The task is to find the pressure that brings the density of Ga4Sb3As (Cm) to 5.595 g/cm³, within 0.009 g/cm³. Each run is a PBEsol calculation in GPAW 26.7.0. Only the settings 0, 0.5, 1, 1.5 and 2 GPa are open to us.

The starting point is 1.5 GPa. There the value is 5.641 g/cm³. So far the value is too high. We know that pressure raises the density. The search therefore moves to 0.5 GPa. The result is 5.550 g/cm³.

A linear estimate from the last two runs points to about 0.99 GPa. The closest setting we can use is 1 GPa. The result there is 5.596 g/cm³. This meets the target within the tolerance. The search took three runs.